In this protocol the biaxial strain in the (010) plane is varied until the mean nearest-neighbour distance of TiNiPt2Si4 (Pm), calculated with PBEsol in VASP 6.6.1, matches 2.403 Å within 0.001 Å. The setup permits computations at -2, -1, 0, +1 and +2 %, and no further settings are included in the series.

The search opens with a run at 0 %, which gives 2.397 Å.

As the current result is too low and stretching a crystal usually moves its atoms apart, the search continues on the side this indicates, with +2 %. That run gives 2.408 Å.

From a straight line through the last two points, the target should lie at about +1.1 %. The closest setting that can be used is +1 %, which yields 2.403 Å.

That is close enough to the target, so the search stops at this point, having taken three runs.

All calculations made in the course of this search appear in the table below, in the order in which they were run.

| strain (%) | mean nearest-neighbour distance (Å) |
|---|---|
| 0 | 2.397 |
| 2 | 2.408 |
| 1 | 2.403 |